Our target is a lattice parameter c of 10.79 Å for TiTa2Co9 (P4/mmm), within 0.01 Å. We vary the pressure and calculate each setting with LAK in VASP 6.6.1. We treat the settings as a discrete list: 0, 2.5, 5, 7.5 and 10 GPa. A run at any value outside this list is not possible.

We begin at 0 GPa, which gives 10.89 Å. So far the result is too high. We know that pressure usually shortens the lattice parameters. This points us to 5 GPa, and the run there gives 10.82 Å. The last two runs, joined by a straight line, put the target at about 7.1 GPa. We take 7.5 GPa as the nearest setting and find 10.79 Å. This is within the tolerance, so the search stops here.